**Screening crystals of the NiAs type by Fermi velocity**

To find a crystal with a Fermi velocity of 4.12 ×10⁵ m/s (within 0.20 ×10⁵ m/s) among 9 crystals of the NiAs type, I ran WC calculations in GPAW, one candidate after another. These calculations start from structures relaxed earlier with PBEsol. We already have the mean atomic mass for all of them, as listed here.

<table>
<tr><th>candidate</th><th>mean atomic mass (u)</th></tr>
<tr><td>CrSe</td><td>65.5</td></tr>
<tr><td>ZrN</td><td>52.6</td></tr>
<tr><td>MnS</td><td>43.5</td></tr>
<tr><td>WN</td><td>98.9</td></tr>
<tr><td>VP</td><td>41.0</td></tr>
<tr><td>CoSe</td><td>69.0</td></tr>
<tr><td>ZrAs</td><td>83.1</td></tr>
<tr><td>AlSb</td><td>74.4</td></tr>
<tr><td>TaN</td><td>97.5</td></tr>
</table>

I chose candidates with one trend in mind: in earlier results for crystals of the NiAs type, those with a higher mean atomic mass tend to have a higher Fermi velocity.

TaN was calculated first and gave a Fermi velocity of 5.39 ×10⁵ m/s. That is too high, so the next candidate had a lower mean atomic mass: ZrAs, at 83.1 u. It gave 4.21 ×10⁵ m/s. So this is the crystal in question, and the search ended after two runs.